Finding the biaxial strain in the (010) plane that gives ZnHg2Te3 (Imm2) the wanted mean nearest-neighbour distance

Here's the question: at which biaxial strain in the (010) plane does the mean nearest-neighbour distance of ZnHg2Te3 (Imm2) reach 2.6737 Å, to within 0.0010 Å? We answer it with LDA calculations in VASP. Our options for the calculation are -0.75, 0, +0.75 and +1.5 %. Any answer has to be one of these.

Our first run is at +1.5 %, and it returns 2.6814 Å.

We are too high at this point. The physics helps here: stretching a crystal usually moves its atoms apart. So we move to +0.75 %, and that gives 2.6741 Å. So we are within the tolerance of the target and can stop here.